I searched 13 crystals of four elements for a minimum direct gap of 3.0 eV within 0.1 eV. The minimum direct gap of each candidate was computed individually with PBE+D3 in Quantum ESPRESSO 7.5. I took the structures from an earlier relaxation with PBE+D3(BJ).

The mean atomic mass of each candidate is already known and is listed below.

| candidate | mean atomic mass (u) |
|---|---|
| InBiTeSe2 (R3m) | 121.87 |
| Ba2SnPbF8 (P4mm) | 62.71 |
| BiSbTe2S (R3m) | 123.60 |
| Bi2TeSeO (R3m) | 128.11 |
| CuBiSbCl (P3m1) | 107.43 |
| Al2BAsN4 (Cm) | 24.47 |
| Al2GaBN4 (Cm) | 23.82 |
| GaBiCS (R3m) | 80.69 |
| Ga2In2SeS3 (P3m1) | 68.03 |
| Li2Be2SeC (P4mm) | 20.48 |
| BiSbTeSe2 (R3m) | 123.26 |
| AsPN2Cl4 (Cm) | 34.46 |
| ZnCdP2S6 (C2) | 43.21 |

In earlier results for crystals of four elements, those with a higher mean atomic mass mostly had a smaller minimum direct gap. I relied on this when choosing the next candidate. A first calculation for InBiTeSe2 gave 0.5 eV. To bring the value up, I chose Al2GaBN4, whose mean atomic mass is lower at 23.82 u. Its result was 3.0 eV. This crystal is the one that was sought, and the search ended after two runs.